**Adjusting share of Nb replaced by Ta to reach a chosen Poisson's ratio in Nb2AsP (Cm)**

The question was at which share of Nb replaced by Ta the Poisson's ratio of Nb2AsP (Cm) came to 0.2417, within 0.0007. This was answered by PET-MAD-S 1.6 calculations in UPET 0.3.1. The runs were limited to 0, 25, 50 and 75 %. No other settings were possible.

A first calculation at 50 % gave 0.2480. Since the value was too high and one run gave no direction, the next run was placed at 75 %. Result: 0.2421. The search ended here, since the result was inside the tolerance. Total: two runs.